The question is this. At which biaxial strain in the (0001) plane does the density of W4TeSe7 (P3m1) reach 9.8 g/cm³, within 0.1 g/cm³? Calculations with SevenNet-0+D3(BJ) in SevenNet 0.13.0 will answer it. Only the settings -3, -1.5, 0, +1.5 and +3 % can be computed. Values between them are not available.

We begin at +1.5 %. The result is 9.3 g/cm³. So far the result is too low. It is known that stretching a crystal usually lowers its density. The search therefore moves to 0 %. The value there is 9.4 g/cm³. The value approached the target without reaching it. We therefore go on to -3 %, which yields 9.8 g/cm³. This lies within the tolerance of the target, so the search ends.